Determination of the biaxial strain in its plane at which BiSbS3 (single layer) attains a specified minimum direct gap

Calculations with PBE in VASP 6.6.1 are used to establish the biaxial strain in its plane that gives BiSbS3 (single layer) a minimum direct gap of 1.039 eV, to within 0.010 eV. No settings other than 0, +1.5, +3 and +6 % are available for runs.

A first calculation is made at 0 %, with the result 1.263 eV.

At the outermost setting used in the first run, the value came out too high, which leaves only the settings on one side. Of these, +3 % is taken next and gives 1.189 eV.

Since the target was approached but not reached, the search is continued to +6 %, where 1.039 eV is obtained.

The result agrees with the target, 1.039 eV, to within the tolerance. The search is therefore stopped.

A complete record of the runs, arranged in the order of execution, is given in the table below.

| strain (%) | minimum direct gap (eV) |
|---|---|
| 0 | 1.263 |
| 3 | 1.189 |
| 6 | 1.039 |